**Share of K replaced by Sr as a control on the distance to the site's neighbours of KSb2 (C2/m)**

Using r2SCAN in VASP 6.6.1, the share of K replaced by Sr is varied until the distance to the site's neighbours of KSb2 (C2/m) lies within 0.0010 Å of 3.8146 Å. Only the settings 0, 8.33, 16.67 and 25 % were available for the runs.

A first run is made at 8.33 % and gives 3.8303 Å.
A second run at 16.67 % is needed, because the value is too high and one point alone does not show the direction. It gives 3.8141 Å.
That result lies close enough to 3.8146 Å, so no further run is needed.